# Crystals of space group C2/m that contain oxygen and their volumes per atom: finding a match

The question is which of 10 crystals of space group C2/m that contain oxygen has a volume per atom of 9.427 Å³, within 0.200 Å³. We calculate the volume per atom with PET-OMat-S in UPET, one candidate at a time. What we already know for every candidate is the mean atomic mass, listed here.

| candidate | mean atomic mass (u) |
|---|---|
| FeRuSb2O6 | 49.6 |
| AlRuSb2O6 | 46.8 |
| ZrV3O8 | 31.0 |
| Ta2O5 | 63.1 |
| MgNiO2 | 28.7 |
| Ca3Nb2O8 | 33.4 |
| HfTiGe2O8 | 41.6 |
| AlCo2CuO4 | 34.0 |
| MnRu3O8 | 40.5 |
| La2Ta2O9 | 60.3 |

So for crystals of space group C2/m that contain oxygen, the earlier results suggest a rule: when the mean atomic mass is higher, the volume per atom is mostly larger too. We use that to pick candidates. So we try FeRuSb2O6 first, and the volume per atom is 13.284 Å³. The value is above the target, so we move to Ca3Nb2O8, with its lower mean atomic mass of 33.4 u. It gives 15.256 Å³. Against what the rule of thumb suggests, Ca3Nb2O8 takes us further from the target, which shows the mean atomic mass isn't the whole story. We're over the target, so the next candidate should have a lower mean atomic mass. MgNiO2 has 28.7 u, and it comes out at 9.515 Å³. So this crystal is the match, and the search ends after three runs.